FeB (Cmcm): reaching a target net spin moment per atom by varying the thickness of a film with (001) faces

For FeB (Cmcm), the thickness of a film with (001) faces is changed until the net spin moment per atom comes to 0.677 μB, within 0.004 μB. Method: PBEsol. Program: Quantum ESPRESSO. Runs are available only at 4.4, 5.9, 7.4 and 8.9 Å.

Starting at 4.4 Å gives 0.766 μB. The first run sat at an extreme setting and came out too high. That leaves settings on one side only. 5.9 Å is next. It gives 0.741 μB. Right direction, but not far enough. So the next run is at 8.9 Å. Result: 0.676 μB. That is close enough to 0.677 μB. Search done after three runs.